Using PET-MAD-S 1.6 in UPET 0.3.1, we determine at which thickness of a film with (110) faces the mean nearest-neighbour distance of CdS (zinc blende) comes to 2.5117 Å, within 0.0010 Å. For this question, results exist at 6.2, 10.3, 14.4 and 18.6 Å only.

At 10.3 Å, the starting point, the result is 2.4942 Å.
That lies too low. To learn which way the value moves, a second run is made at 18.6 Å. It gives 2.5112 Å.
The value is within the tolerance, which completes the search after two runs.